On the choice of pressure that gives Co3NiSi8 (R-3m) a desired lattice parameter c

Calculations with PW91 in VASP are used to determine the pressure at which Co3NiSi8 (R-3m) attains a lattice parameter c of 36.67 Å, to within 0.06 Å. Only the settings 0, 5, 10 and 20 GPa are open to calculation, which means that the value in question has to be located within this fixed set.

At 0 GPa, the starting point, the result is 37.31 Å. It is known that pressure usually shortens the lattice parameters. With the current value too high, this fixes the side on which the search must continue, and the run with 5 GPa returned 36.97 Å. Taking the last two results as lying on a straight line gives an estimate of about 9.4 GPa for the target. The closest setting available is 10 GPa, where the calculation gives 36.67 Å. The result falls within the tolerance of the target, and the search is complete after three runs.